**Finding the biaxial strain in the (111) plane that gives NiSi2 (fluorite) the wanted density**

To find at which biaxial strain in the (111) plane the density of NiSi2 (fluorite) comes to 4.70 g/cm³, within 0.01 g/cm³, we ran calculations with r2SCAN in the unnamed code. The available settings are limited to -1.5, 0, +1.5 and +3 %, and no runs are possible between or beyond them.

Starting at 0 %, the calculation gives 4.89 g/cm³.

So far the result is too high. It is known that stretching a crystal usually lowers its density, and this points to +3 % as the next setting. That run gives 4.70 g/cm³. That is within the accepted range of the target, so the search finishes here.